Which biaxial strain in the (010) plane gives Ta2WMoS8 (Pmm2) the wanted density

This search finds the biaxial strain in the (010) plane that gives Ta2WMoS8 (Pmm2) a density of 7.004 g/cm³, within 0.020 g/cm³. Each run is an r2SCAN+D3(BJ) calculation in VASP 6.6.1. Calculations are available only at -3, -2, -1 and 0 %.

A first calculation at 0 % returns 6.646 g/cm³. So far the result is too low. Because stretching a crystal usually lowers its density, the search moves to −2 %. The result there is 6.888 g/cm³.

A straight line through the two latest results meets the target near −3.0 %, so the next run uses −3 % and gives 7.016 g/cm³. That result meets the target of 7.004 g/cm³ within the tolerance. The search stops after three runs.